Which biaxial strain in the (001) plane gives Ca2Cr2O5 (Pbam) the strain normal to the plane I want

I wanted the biaxial strain in the (001) plane at which Ca2Cr2O5 (Pbam) has a strain normal to the plane of -1.669 %, to within 0.200 %. To find it, I ran PBEsol in the unnamed plane-wave code. I have -2, -1, +1 and +2 % to choose from when setting up runs, and nothing in between.

Starting at +1 %, I get -0.817 %.

The result so far is too high. Since a crystal that is stretched in a plane usually gets thinner across it, I moved to +2 %, which gives -1.676 %.

This lies within the tolerance, which ends the search after two runs.